Which of 13 crystals of four elements has a cohesive energy of 3.0 eV/atom, within 0.1 eV/atom? To answer this, AFQMC calculations are run in the unnamed code on one candidate after another. Structural relaxation had been carried out with r2SCAN before the properties were calculated. The mean atomic mass of every candidate is already known and is listed in the following table.

```
candidate    structure  mean atomic mass (u)
CuCSN              R3m                  30.4
AlInBP3             Cm                  40.9
Ba2SiGeN4          I-4                  53.9
BeAl2SiP4        I-42m                  26.9
InTlTeS4           I-4                  82.1
ZnCdTeSe          Pmm2                  96.1
AlPSe2S2            C2                  46.7
LiCSN              R3m                  16.3
BaBiAsO6          P312                  57.5
SrBiAsO6          P312                  51.9
Be2GaCuS4        I-42m                  34.9
Al2In2SbAs3       Amm2                  78.8
MgInAsSe           R3m                  73.3
```

Among crystals of four elements, earlier results show that those with a higher mean atomic mass mostly have a lower cohesive energy. This trend guided the choice of candidates. The search begins with MgInAsSe, for which the calculation gives 3.3 eV/atom. Since the result lies above the target, the next candidate should have a higher mean atomic mass. This is InTlTeS4, with 82.1 u, and its calculation gives 3.0 eV/atom. This value meets the target within the tolerance, so this crystal is the one being looked for.